The aim was to find the biaxial strain in the (0001) plane at which GaIn3Se3S (P3m1) has a density of 5.14 g/cm³, to within 0.02 g/cm³, using MACE-MPA-0+D3(BJ) calculations in MACE. Calculations are available only at -2, -1, 0, +1 and +2 %, so the answer is limited to these settings.

The first run, at −2 %, gives 5.19 g/cm³. Given that stretching a crystal usually lowers its density, a value that is too high points toward 0 %, and the run there gave 5.03 g/cm³. A straight line through the last two runs reaches the target at about −1.4 %. The nearest available setting is −1 %, which gives 5.11 g/cm³. None of the available settings gives a result within the tolerance of the target. The target, 5.14 g/cm³, sits between the results at the adjacent settings −2 % and −1 %. The closer one is −1 %, at 5.11 g/cm³, and linear interpolation places the target at roughly −1.4 %.